Among 11 crystals of three elements, we look for a maximum zone-centre phonon frequency without LO shift of 651.3 cm⁻¹ within 20.0 cm⁻¹, computing each candidate with PBEsol in GPAW 26.7.0. Before the search starts, we list the volume per atom of each candidate from earlier calculations.

```
candidate  structure  volume per atom (Å³)
HfTa2C3        P-3m1                 11.36
BaLiAs      P6_3/mmc                 26.64
TaNbW2         F-43m                 16.45
Li3PS4         I-42m                 19.39
MgAl2Se4      spinel                 22.11
GaInS3            Cc                 23.78
NbBC2         P6_3mc                 10.04
Ga3SbS4       I4/mmm                 19.24
TaMoC2           P-6                 11.31
WSiAs         P4/nmm                 15.24
GePb2C         P-4m2                 24.50
```

Among crystals of three elements, a larger volume per atom has mostly gone together with a lower maximum zone-centre phonon frequency without LO shift in earlier results, and the search makes use of this.

For TaMoC2, the first candidate, we obtain a maximum zone-centre phonon frequency without LO shift of 778.9 cm⁻¹.

Since the result is too high, we go to a larger volume per atom: TaNbW2, at 16.45 Å³, gives 236.8 cm⁻¹.

A straight line through the two latest results points to a volume per atom near 12.52 Å³. Of the candidates left, HfTa2C3 (11.36 Å³) fits best. It gives 664.7 cm⁻¹.

That is within the tolerance, so the search has found its crystal.